### Thickness of a film with (11-20) faces as a handle on the mean nearest-neighbour distance of GaBSbN (P3m1)

Task: find the thickness of a film with (11-20) faces at which the mean nearest-neighbour distance of GaBSbN (P3m1) reaches 1.765 Å, within 0.003 Å. Each trial is a PET-OMAD-S calculation in UPET. You may choose from 3.4, 5.2, 6.9 and 8.6 Å, and no other settings are possible.

The search begins at 8.6 Å, which gives 1.791 Å. Since the starting setting was an extreme one and its result came out too high, the search can only move in one direction. Trying 6.9 Å gives 1.778 Å. Continuing in the same direction, a run at 5.2 Å yields 1.765 Å. With 1.765 Å at 5.2 Å, the search is finished after three runs.